Which of the crystals that contain sulfur reaches a chosen minimum direct gap

The task is to find, among 13 crystals that contain sulfur, a crystal with a minimum direct gap of 0.417 eV within 0.060 eV. We use PBE in GPAW and treat the candidates one by one. For every candidate the mean atomic mass is already known. The table gives it.

| candidate | mean atomic mass (u) |
|---|---|
| ZnPbS2 (R-3m) | 84 |
| Pb5Se2S3 (Immm) | 129 |
| Lu2HgS4 (spinel) | 97 |
| MgZn2CdS4 (P3m1) | 49 |
| Cd5Se2S3 (Cm) | 82 |
| Ge2As2Te4S (Cm) | 93 |
| MgCdSeS (R3m) | 62 |
| Li2NbVS6 (R3) | 35 |
| Ag6TeSCl2 (C2) | 88 |
| Zn6BeCdS8 (P-42m) | 48 |
| Zn5Cd3Se3S5 (Cm) | 66 |
| InCuGeS4 (I-4) | 54 |
| ScAl2GaS6 (R3) | 36 |

The choice of the next candidate follows a trend seen in earlier results for crystals that contain sulfur: a higher mean atomic mass mostly comes with a smaller minimum direct gap.

We take Cd5Se2S3 first and obtain a minimum direct gap of 0.725 eV.

Too high a value calls for a higher mean atomic mass. With 97 u, Lu2HgS4 fits, and its calculation yields 0.360 eV.

Here the result agrees with the target of 0.417 eV, which identifies this crystal as the one sought.